## Selecting one of the films that contain silicon by its ionisation energy

One at a time, candidates from 11 films that contain silicon are calculated with WC in SIESTA, until one shows an ionisation energy of 6.52 eV within 0.10 eV. The crystal structures had been relaxed with PBEsol before these calculations. Earlier calculations give the band gap of each candidate, as listed below.

```
candidate       crystal structure                              film  band gap (eV)
SiGe2F(001)                     –  10 Å, H-capped, F at the surface            0.6
SiO2(0001)                 P3_221                             7.3 Å            3.7
SiGe2H(001)                     –  10 Å, H-capped, H at the surface            0.9
MgSiO3(100)                  C2/m                            20.7 Å            3.2
SiGe2Sn(11-20)               P3m1                   6.2 Å, H-capped            1.9
SiC(110)              zinc blende                   9.2 Å, H-capped            1.9
Si4GeSn(010)                   Cm                   8.0 Å, H-capped            1.2
MgSiAs2(110)                I-42d                            10.5 Å            0.9
Sc2Si2O7(110)                C2/m                            15.2 Å            4.0
SiGe(0001)                   R-3m                  19.2 Å, H-capped            0.8
CdSiN2(11-20)                 R3m                             4.7 Å            0.5
```

Earlier results for films that contain silicon show that those with a larger band gap mostly have a higher ionisation energy. This guides the choice of the next candidate. Starting with SiO2(0001), the ionisation energy comes out at 8.56 eV. Too high, so SiGe2Sn(11-20) is tried next, with a smaller band gap of 1.9 eV. Its result is 4.95 eV. The result is below the target. The next candidate, MgSiO3(100), has a larger band gap of 3.2 eV and gives 6.54 eV. Since the value is within the tolerance, this crystal is the answer, and no further crystals need to be checked.